### Adjusting the volume per atom of GaB3Sb2As2 (P3m1) by strain along [0001] under uniaxial stress

Using PBEsol in VASP, we look for the strain along [0001] under uniaxial stress at which GaB3Sb2As2 (P3m1) reaches a volume per atom of 17.876 Å³, allowing a deviation of 0.020 Å³. The calculations can only be run at the following settings: -1.6, -0.8, 0, +0.8 and +1.6 %.

The first run, at 0 %, gives 17.936 Å³. Our current result is too high. We know from physics that stretching a crystal usually gives it more volume. This points to -0.8 % as the next setting, and the calculation gives 17.828 Å³. The settings -0.8 % and 0 % are neighbours in the available range, and the target of 17.876 Å³ lies between their results, yet neither result falls within the tolerance. The closer of the two is -0.8 %, with 17.828 Å³. A straight line between the two results reaches the target at about -0.44 %.